Solving for the share of P replaced by As at which AlP (zinc blende) reaches a target density

Task: find the share of P replaced by As that brings the density of AlP (zinc blende) to 3.59 g/cm³. The result may deviate by 0.07 g/cm³. We compute with PBE in ABINIT 10.8.3. The search is limited to the settings 0, 25, 50, 75 and 100 %.

The first run is at 25 %. It gives 2.66 g/cm³.
The value is too low. With one run, the direction is unclear. We add a run at 0 %, with result 2.30 g/cm³.
From the last two runs, a straight line gives about 90 %. We take 100 %, the nearest setting. It returns 3.60 g/cm³.
This is within the tolerance. The search ends.

The next table gives each run from this solution in sequence.

```
share replaced (%)	density (g/cm³)
25	2.66
0	2.30
100	3.60
```